**Screening of crystals that contain sodium by band gap**

A band gap of 2.78 eV, within 0.10 eV, is the target of this search among 10 crystals that contain sodium. For each candidate, the band gap is obtained from a separate LDA calculation in Quantum ESPRESSO.

Values of mean nearest-neighbour distance from earlier calculations are given for each candidate in the following table.

| candidate | structure | mean nearest-neighbour distance (Å) |
|---|---|---|
| NaNbO3 | R3c | 1.985 |
| Na4TaNb3O12 | Im-3m | 2.120 |
| KNaNbSbO6 | F-43m | 2.122 |
| Na3ClO | Pm-3m | 2.378 |
| NaAu2N | P4/mmm | 2.136 |
| NaInSe2 | R-3m | 2.790 |
| CsNa2 | P6_3/mmc | 3.873 |
| Na3LiS4 | P-3m1 | 2.463 |
| Na2Hg2SeC | P-6m2 | 2.638 |
| K3NaS2 | Fd-3m | 3.032 |

Among crystals that contain sodium, earlier results show that the band gap is mostly smaller where the mean nearest-neighbour distance is larger. The candidates are chosen with this in mind.

The calculation of CsNa2 is carried out first and gives 0.00 eV. A smaller mean nearest-neighbour distance is sought in the next candidate because the last result lies below the target. This leads to Na3ClO, with 2.378 Å, which gives 2.16 eV. The last result falls short of the target. A candidate with a smaller mean nearest-neighbour distance is therefore calculated: NaNbO3 (1.985 Å), which yields 2.70 eV. The search ends here, since this crystal reaches the target of 2.78 eV within the tolerance after three runs.